Which of these 8 films with (11-20) faces has a surface energy of 0.59 J/m², within 0.07 J/m²? I calculate the surface energy one candidate at a time, with PET-OMAD-S in UPET.

I start from the mean nearest-neighbour distances calculated earlier for each candidate.

| candidate | crystal structure | film | mean nearest-neighbour distance (Å) |
|---|---|---|---|
| Ga2In2AsP3(11-20) | R3m | 4.1 Å | 2.37 |
| ScTiCN(11-20) | R3m | 4.7 Å | 2.05 |
| SnPbSeS(11-20) | R3m | 10.7 Å | 2.70 |
| Mg2Sn2As3(11-20) | R3m | 10.1 Å | 2.65 |
| LaY4N5(11-20) | R-3m | 3.5 Å | 2.17 |
| GaInSb2(11-20) | P3m1 | 4.5 Å | 2.65 |
| ScInN2(11-20) | R-3m | 9.8 Å | 2.15 |
| AlGa3SbAs3(11-20) | P3m1 | 6.2 Å | 2.46 |

I rely on a trend seen in earlier results for films with (11-20) faces: a larger mean nearest-neighbour distance usually means a lower surface energy.

1. The first calculation, for ScInN2(11-20), gives 2.12 J/m².
2. Too high. Moving to a larger mean nearest-neighbour distance, the next choice is Mg2Sn2As3(11-20) (2.65 Å), which yields 0.49 J/m².
3. Below target. The next choice is Ga2In2AsP3(11-20), with a smaller mean nearest-neighbour distance of 2.37 Å, giving 0.55 J/m².

This crystal fits, which ends the search.